For ZrHf2TiS8 (P-42m) we are looking for the pressure that gives a change in volume per atom of -6.47 %, with a tolerance of 0.30 %. The calculations use PBE in CP2K. Keep in mind that runs are possible only at 2.5, 5, 7.5 and 10 GPa, and at no other setting.

Starting at 5 GPa, we get -4.50 %. That is too high, and from one run we can't tell which way to go. So we try 2.5 GPa as well, which gives -2.38 %.

A straight line through the last two runs reaches the target at about 7.3 GPa. The nearest setting we can use is 7.5 GPa, and it gives -6.40 %. That falls within the tolerance, so we are done.